Screening of crystals that contain nitrogen for a given effective hole mass

Among 10 crystals that contain nitrogen, a crystal with an effective hole mass of 0.806 mₑ, within 0.020 mₑ, is sought. Candidates are calculated one after another with LDA, using SIESTA. Earlier calculations provide the band gap for every candidate. These values are given in the following table.

| candidate | structure | band gap (eV) |
|---|---|---|
| AlGa3In4N8 | Pm | 0.75 |
| K2Zn3TeN2 | P6/mmm | 0.84 |
| CuTeCN | P6_3mc | 1.52 |
| YGaN2 | Cm | 1.45 |
| ZnSiN2 | R-3m | 2.46 |
| Al2Ga3InN6 | P3m1 | 1.10 |
| NaN3 | R-3m | 3.60 |
| Al3GaIn4N8 | Pm | 1.05 |
| Sc3Al2InN6 | P3m1 | 1.91 |
| Zr2SN2 | P6_3/mmc | 0.48 |

The choice of the next candidate is guided by earlier results for crystals that contain nitrogen, in which a larger band gap is mostly accompanied by a larger effective hole mass.

Beginning with Zr2SN2, the calculation yields an effective hole mass of 0.444 mₑ. Since the value falls short of the target, the next candidate should have a larger band gap. The calculation for Al2Ga3InN6, whose band gap is 1.10 eV, gives 0.596 mₑ. A straight line through the last two results puts the target at a band gap of about 1.96 eV. Of the remaining candidates, Sc3Al2InN6 comes closest (1.91 eV), and it gives 0.627 mₑ. As the value is too low, a candidate with a larger band gap is selected, namely ZnSiN2, with 2.46 eV. Its result is 0.663 mₑ. Because the result lies below the target, the choice falls on a crystal with a larger band gap, namely NaN3 (3.60 eV). The calculated value is 1.971 mₑ. This concludes the search without a suitable crystal. The computed values, read together with the search rule, indicate that the wanted band gap lies between 2.46 eV and 3.60 eV. The list of untried candidates contains none in that range. The nearest result was 0.663 mₑ, found for ZnSiN2.